At which strain along [100] under uniaxial stress does the density of states near the Fermi level of NiPd2RuSi4 (Pm) reach 0.268 states/eV per atom, within 0.004 states/eV per atom? Calculations with PBE in CP2K answer this. The available settings are -2.4, -1.2, 0, +1.2 and +2.4 %, and no others.

The calculation at 0 % comes first. It gives 0.289 states/eV per atom. Too high, and one run gives no direction. A second run follows at +2.4 %. It gives 0.253 states/eV per atom. A linear estimate from the last two runs gives about +1.4 %. The closest setting we can use is +1.2 %. The result is 0.268 states/eV per atom. The result is close enough to 0.268 states/eV per atom. The search ends after three runs.